The question here is at which strain along [010] under uniaxial stress the transverse strain of GeSnO4 (Cmmm) reaches 0.107 %, within 0.010 %. Calculations with PET-MAD-S 1.6 in UPET 0.3.1 are used to answer it. Calculations can be run only at the following settings: -1.5, -0.75, +0.75 and +1.5 %.

A first run at -1.5 % gives 0.141 %.

With the result too high, the choice of the next setting follows from the fact that a crystal that is stretched in one direction usually shrinks across it. Running -0.75 % gives 0.067 %.

Since -1.5 % and -0.75 % are adjacent settings and their results enclose 0.107 % without meeting the tolerance, no setting satisfies the search. The nearest result, 0.141 %, belongs to -1.5 %. Linear interpolation between the two results suggests about -1.16 % for 0.107 %.